Out of 13 crystals of space group Cmmm, we look for a crystal whose shear modulus comes to 120 GPa, allowing 5 GPa. Its shear modulus is computed candidate by candidate with PET-OMAD-S in UPET 0.3.1.

Earlier calculations give the mean nearest-neighbour distance of each candidate, and these values are listed in the table below.

<table>
<tr><th>candidate</th><th>mean nearest-neighbour distance (Å)</th></tr>
<tr><td>LaYPt4Si4</td><td>2.57</td></tr>
<tr><td>MoSe2O9</td><td>1.81</td></tr>
<tr><td>Ta5WC6</td><td>2.20</td></tr>
<tr><td>NbWMo2</td><td>2.71</td></tr>
<tr><td>TaSi</td><td>2.58</td></tr>
<tr><td>Zr2HfNbN4</td><td>2.23</td></tr>
<tr><td>IrRuMo2Si8</td><td>2.47</td></tr>
<tr><td>SrCaRu4P4</td><td>2.49</td></tr>
<tr><td>Ta3Nb</td><td>2.84</td></tr>
<tr><td>HfV2Si3</td><td>2.50</td></tr>
<tr><td>YSc7N8</td><td>2.22</td></tr>
<tr><td>TaWAs4</td><td>2.71</td></tr>
<tr><td>Al3Pt5</td><td>2.60</td></tr>
</table>

Earlier results for crystals of space group Cmmm show that those with a larger mean nearest-neighbour distance mostly have a lower shear modulus. This trend guides the choice of which candidate to try next.

Taking IrRuMo2Si8 first, we obtain 54 GPa.

The result falls short of the target. We therefore choose Ta5WC6, with its smaller mean nearest-neighbour distance of 2.20 Å, and the calculation gives 152 GPa.

The linear estimate based on the two most recent results is a mean nearest-neighbour distance of about 2.29 Å. Zr2HfNbN4 comes closest among the remaining crystals, at 2.23 Å, and gives 141 GPa.

The results gathered so far, read alongside the rule that steered the search, point to a mean nearest-neighbour distance somewhere between 2.23 Å and 2.47 Å for the crystal we are looking for. None of the remaining candidates lies in that range, so the search stops here. Of all the crystals computed, Zr2HfNbN4 came nearest, at 141 GPa.